The question here is which of 16 crystals of three elements has a mean nearest-neighbour distance of 2.418 Å, within 0.030 Å. The mean nearest-neighbour distance is calculated with PBEsol in VASP, one candidate at a time. The mean atomic mass of each candidate is already known and is listed below.

```
candidate	structure	mean atomic mass (u)
SrHg2As2	R-3m	128
Zr3Hf5N8	P2/m	80
ReMoO6	P4/nmm	47
Zr3N2O3	Cmcm	44
AgPtMo6	Pm-3	110
GaIn2N3	P3m1	57
NiAgRu2	R-3m	92
Fe3Co2Pt	P-3m1	80
Mn3Zn2Au	P-3m1	82
InCuPd2	Heusler	98
Sn3Se2S	I4/mmm	91
AlCo4W	F-43m	74
In2AgSn2	I4mm	115
Zn4PbTe5	R3m	111
TaWSi	Ima2	131
MgCd4S5	I-4m2	63
```

Among crystals of three elements, a higher mean atomic mass has mostly gone with a larger mean nearest-neighbour distance in earlier results. We use this to pick the next candidate.

We start with SrHg2As2. Its mean nearest-neighbour distance is 2.742 Å. Since the result exceeds the target, the next choice is InCuPd2, whose mean atomic mass of 98 u is lower. It yields 2.691 Å. The value is too high, which points to a lower mean atomic mass. The next choice, AlCo4W at 74 u, yields 2.422 Å. This crystal meets the target of 2.418 Å, and the search stops after three runs.